# Searching crystals of three elements for a given band gap

Which of 10 crystals of three elements has a band gap of 1.5 eV, within 0.1 eV? Candidates are calculated one at a time, using PBE+D3(BJ) in SIESTA 5.4.2. The geometries are PBE-relaxed. For every candidate, the mean atomic mass is already known:

```
candidate  structure  mean atomic mass (u)
ZnCdTe2         P3m1                108.25
Ga5Sb2As3         Cm                 81.69
Sb4Te5Se          Cm                120.40
Al3InO6           Cm                 29.18
Cd5Se2S3         R3m                 81.62
Zn3CdS4         P3m1                 54.60
In5As3P2         R3m                 86.08
MgZn6Se7         R3m                 69.24
SnSiO4          Pmmm                 35.13
MgZn2O3       Cmc2_1                 33.84
```

For crystals of three elements, mean atomic mass and band gap tend to move in opposite directions. Earlier results show a higher mean atomic mass mostly paired with a smaller band gap. This steers the choice. Candidate one is ZnCdTe2. Result: 0.8 eV. The result is too low. Next is In5As3P2, with a lower mean atomic mass (86.08 u). It gives 0.0 eV. The rule of thumb fails for In5As3P2. The result moved away from the target. The mean atomic mass is only a partial guide. To raise the result, a candidate with a lower mean atomic mass is needed. MgZn2O3, at 33.84 u, gives 1.5 eV. This is the crystal sought. The search ends.